Which of these 13 crystals of space group I-4m2 that contain sulfur comes to an elastic constant C11 of 112.18 GPa, within 2.00 GPa? Each is calculated in turn with PET-MAD-S 1.6 using UPET. Earlier calculations give the volume per atom of each candidate:

```
candidate   volume per atom (Å³)
MgZn4S5                     20.2
Mg3Be2Se4S                  21.7
Zn5Se4S                     22.1
MgHg4S5                     25.4
Ga2CuAsS2                   20.1
Mg2Zn3SeS4                  21.4
Mg3SeS2                     23.9
Be5TeS4                     15.9
Cd2HgSeS2                   26.8
Hg5TeS4                     27.8
YInMoSiS8                   24.4
Cd3SeS2                     26.5
Mg3Hg2S5                    24.0
```

Earlier results for crystals of space group I-4m2 that contain sulfur show that those with a larger volume per atom mostly have a lower elastic constant C11. This guides the choice among the candidates.

1. The first candidate is Cd3SeS2, with an elastic constant C11 of 81.79 GPa.
2. The last value is too low. A smaller volume per atom points to Zn5Se4S, at 22.1 Å³, which gives 111.58 GPa.

This result lies within the tolerance, which identifies the crystal being searched for.